At which thickness of a film with (110) faces does the work function of Li (bcc) reach 3.34 eV, within 0.01 eV? This is answered with r2SCAN calculations in GPAW. Only the following settings can be run: 7.3, 9.7, 12.1 and 14.6 Å.

The first run, at 9.7 Å, gives 3.26 eV.

Too low. One run alone does not tell which way to move, so a second run follows at 12.1 Å, giving 3.25 eV.

That moved away from the target. Going the other way, to 7.3 Å, gives 3.34 eV.

This is within the tolerance, so the search stops here.